Search among crystals of space group P3m1 for a crystal with a set volume per atom

It is to be found which of 9 crystals of space group P3m1 reaches a volume per atom of 13.774 Å³ to within 0.700 Å³. For this, PET-MAD-S 1.6 calculations in UPET 0.3.1 are run on one candidate at a time. Known values of the mean atomic mass are available for every candidate, as listed here.

| candidate | mean atomic mass (u) |
|---|---|
| AlGa4BiN6 | 49.9 |
| TaWSiC | 101.2 |
| Ti3TaAl2N2 | 50.8 |
| Ga3SbPN | 62.7 |
| Cd4TeSe3 | 101.8 |
| Hg4TeSe2S | 140.0 |
| Cd2HgTe2S | 118.8 |
| PdPtPbSb | 157.6 |
| Al3InN4 | 31.5 |

In choosing candidates, use is made of earlier results for crystals of space group P3m1, in which a larger volume per atom was mostly found where the mean atomic mass was higher. A first calculation was made for Cd2HgTe2S, giving 31.911 Å³. That is too high, so the next candidate should have a lower mean atomic mass: AlGa4BiN6, with a mean atomic mass of 49.9 u. It gives 12.483 Å³. A straight line through the last two results puts the target at a mean atomic mass of about 54.5 u. Of the remaining candidates, Ti3TaAl2N2 comes nearest (50.8 u), and it gave 13.318 Å³. Since this crystal meets the target, it is taken as the result of the search, which required three runs.